In this example we search for a value of the biaxial strain in the (001) plane. At that value, the density of SrHf7 (Pmm2) should be 11.736 g/cm³, give or take 0.020 g/cm³. We use PBEsol in VASP for every run. Only the following settings can be chosen for a run: 0, +0.75, +1.5 and +2.25 %.

Let us start with 0 %. The result is 12.094 g/cm³.

The current value is too high. Here the physics helps, since stretching a crystal usually lowers its density. The next setting is therefore +0.75 %. It gives 11.980 g/cm³.

Let us use a straight line through the last two results. It suggests about +2.36 %. The closest setting we can run is +2.25 %. The result there is 11.747 g/cm³.

This result is within the tolerance. No more runs are needed.

For reference, the following table collects all the runs in the order we made them.

```
strain (%)	density (g/cm³)
0	12.094
0.75	11.980
2.25	11.747
```